## Density of Cu3Au (Cu3Au type) as a function of strain along [001] under uniaxial stress

The question here is at which strain along [001] under uniaxial stress the density of Cu3Au (Cu3Au type) reaches 12.55 g/cm³, within 0.01 g/cm³. We answer it with calculations using AM05 in SIESTA 5.4.2. Keep in mind that runs exist for 0, +1, +2 and +3 % only.

The search begins with a run at 0 %. The result is 12.64 g/cm³. The value so far is too high. Since stretching a crystal usually lowers its density, the next run moves to +1 %, which gives 12.61 g/cm³. From a linear estimate based on the last two runs, the target should lie at about +3.0 %. Running at +3 %, the closest available setting, gives 12.48 g/cm³. The last two runs, joined by a straight line, point to about +1.9 %. The nearest available setting is +2 %. It gives 12.55 g/cm³. That is close enough to the target of 12.55 g/cm³, and the search ends after four runs.